Calculations with r2SCAN in the unnamed code are used to find the pressure at which ScInW2O8 (P-3m1) has a static permittivity of 14.3. A deviation of up to 0.2 is accepted. Only 2, 4, 6 and 8 GPa are possible as settings for the runs.

The search starts at 6 GPa. The result is 11.5. That is too low. One run does not show which way to go, so a second run is made at 4 GPa. It gives 12.3. The target is still ahead in the same direction. The next run is at 2 GPa. It gives 14.2. That lies within the tolerance around the target of 14.3. The search stops here.